## Biaxial strain in the (001) plane as a control on the Debye temperature of BN (zinc blende)

At which biaxial strain in the (001) plane does the Debye temperature of BN (zinc blende) come to 1937.78 K, within 4.00 K? Calculations with PBEsol in Quantum ESPRESSO 7.5 are used to answer this. Runs are possible at -2, -1, 0, +1 and +2 % only, so the answer has to be one of these settings.

A first run is made at 0 % and gives 1905.50 K. This is too low, and one run does not show which way to go, so a second run is made at -1 %. It gives 1927.44 K. The last step went the right way but not far enough, so the next run is at -2 %, further on. It gives 1947.90 K. None of the settings meets the tolerance. The results for -2 % and -1 %, which are neighbours, lie on either side of 1937.78 K. Closest is -2 % with 1947.90 K, and linear interpolation between the two places the target near -1.5 %.